We wish to know the share of Br replaced by Cl at which the mean nearest-neighbour distance of CsLiBr2 (P4/nmm) comes to 2.722 Å, give or take 0.002 Å. Calculations with PBE, carried out in GPAW, will settle the question. It should be borne in mind that the computations are limited to 0, 25, 50, 75 and 100 %.

A first calculation at 100 % yields 2.708 Å. With the first run made at a limit of the range and its value too low, settings on only one side are left for consideration. 50 % is selected next. The result is 2.725 Å.

The runs at 50 % and 100 % bracket the target. A run at 75 %, inside that interval, yields 2.721 Å. This is within the tolerance, so the search stops here. Interpolated between the runs, the setting for exactly 2.722 Å comes out at about 68.8 %.